The question was at which pressure the lattice parameter a of HfWCN (R3m) comes to 3.169 Å, within 0.002 Å. We answered it with PBE calculations in GPAW 26.7.0. The calculations are limited to 0, 5, 10 and 15 GPa.

The starting point was 15 GPa, which gave 3.123 Å. So far the result is too low. It is known that pressure usually shortens the lattice parameters. The search therefore moves to 5 GPa. There the value is 3.152 Å.

Drawing a straight line through the last two results gives about −0.9 GPa for the target. The closest setting available, 0 GPa, gave 3.168 Å. This lies within the tolerance of the target value. No further runs are needed.